The aim is to find the biaxial strain in the (001) plane that brings the density of ZrHfTi2Si8 (Amm2) to 5.502 g/cm³, to within 0.010 g/cm³. Each run is a calculation with PBEsol in the unnamed plane-wave code. Calculations are available only at -2, -1, 0, +1 and +2 %.

At 0 %, the first calculation gives 5.440 g/cm³.

The value found up to this point is too low. Stretching a crystal usually lowers its density, so the search moves to -1 %, where the result is 5.506 g/cm³.

The target is reached within the tolerance, and the search finishes here.

An interpolation between runs places exactly 5.502 g/cm³ at about -0.94 %.